To locate the biaxial strain in the (001) plane that brings the strain normal to the plane of WMo (Cmme) to 1.27 % (tolerance 0.10 %), we carried out a series of EAM calculations with LAMMPS. Calculations are available only at the following settings: -1.5, -0.75, +0.75 and +1.5 %.

An initial calculation at −0.75 % yields 0.62 %. Because a crystal that is stretched in a plane usually gets thinner across it, a value that is too low indicates on which side the target lies. The next run was therefore made at −1.5 % and yielded 1.24 %. This agrees with the target of 1.27 % within the tolerance, and the search ends after two runs.